Selecting from crystals that contain calcium by effective electron mass

The task is to find which of 13 crystals that contain calcium has an effective electron mass of 0.548 mₑ, within 0.020 mₑ. The effective electron mass is calculated for one candidate at a time, with PBE in GPAW. The following table gives the minimum direct gap of each candidate. The values come from earlier calculations.

```
candidate	structure	minimum direct gap (eV)
BaCaHf2O6	Fm-3m	3.59
BaCa2F6	Immm	6.81
CaHfAl2O6	R32	3.81
CaZnAsI	Pmm2	1.63
CaCdF4	Pmmn	4.20
Ca2MgZn3O6	R3	1.73
NaCaIn3P4	P-43m	0.52
CaY2Se4	spinel	2.17
SrCaTeS	R3m	2.32
BaCaZr2O6	Pmm2	3.60
CaLiAs	P-62m	1.27
Ca2ZrSnO6	P4/mmm	3.01
Ca2GaCuSe4	I-42m	0.89
```

The choice of candidates is guided by earlier results. For crystals that contain calcium, those with a larger minimum direct gap mostly have a larger effective electron mass.

The first run is for Ca2GaCuSe4. It gives 0.186 mₑ. Too low a value calls for a larger minimum direct gap. The next candidate is CaCdF4, at 4.20 eV. The result is 0.561 mₑ. The target of 0.548 mₑ is reached within the tolerance. This crystal is the answer, found after two runs.